**Finding the share of Mo replaced by Ta that gives MoSe2 (P6_3/mmc) its target volume per atom**

This memo tracks a search: for MoSe2 (P6_3/mmc), what share of Mo replaced by Ta brings the volume per atom to 21.678 Å³ within 0.090 Å³? Each run uses rev-vdW-DF2 in VASP. We can run the calculations at 0, 25, 50, 75 and 100 % and at no other settings.

Our first run is at 0 %. It comes out at 20.494 Å³. Too low at the very first setting, which was already at the edge of the range. So the search can only continue on one side, and 25 % is the next stop. It returns 20.798 Å³. A linear estimate from the last two points puts the target near 97 %, so we run the closest setting, 100 %, and get 22.227 Å³. The straight line through the two most recent runs hits the target around 71 %. At 75 %, the nearest available setting, we get 21.732 Å³. The search ends here, since this is within the tolerance. Total: four runs.

The runs described above are gathered in the following table, listed in the order they were run.

| share replaced (%) | volume per atom (Å³) |
|---|---|
| 0 | 20.494 |
| 25 | 20.798 |
| 100 | 22.227 |
| 75 | 21.732 |